# Which of the crystals that contain titanium has the band gap we are after

To find which of 11 crystals that contain titanium reaches a band gap of 2.024 eV (within 0.100 eV), I calculated candidates one after the other using vdW-DF-C09 in SIESTA. The table below collects the formation energy of the candidates from earlier calculations.

<table>
<tr><th>candidate</th><th>structure</th><th>formation energy (eV/atom)</th></tr>
<tr><td>SrCaTiSnO6</td><td>Pmmm</td><td>-2.9371</td></tr>
<tr><td>TiNb7N8</td><td>Pmmm</td><td>-1.5657</td></tr>
<tr><td>TiAl8Co4NiPt2</td><td>Imm2</td><td>-0.6210</td></tr>
<tr><td>TiPtSe2S2</td><td>C2/m</td><td>-0.8624</td></tr>
<tr><td>SrTi2SnO6</td><td>P4/mmm</td><td>-3.0772</td></tr>
<tr><td>NaTi2BiO6</td><td>P4/mmm</td><td>-2.6713</td></tr>
<tr><td>Ba2SrTi3O9</td><td>Cm</td><td>-3.5299</td></tr>
<tr><td>Ba2HfTiO6</td><td>Fm-3m</td><td>-3.6208</td></tr>
<tr><td>La3TiAl2O9</td><td>P4/mmm</td><td>-3.6092</td></tr>
<tr><td>Sr2ZrTiO6</td><td>P4mm</td><td>-3.5993</td></tr>
<tr><td>HfTiWN3</td><td>Imm2</td><td>-1.6379</td></tr>
</table>

The guide here was a trend from earlier results for crystals that contain titanium, in which a higher formation energy mostly comes with a smaller band gap.

First up was TiNb7N8, with a result of 0.000 eV.

To bring the value up, I chose Ba2SrTi3O9, with a lower formation energy of -3.5299 eV/atom, and it gave 1.988 eV.

This one fits, and the search ended after two runs.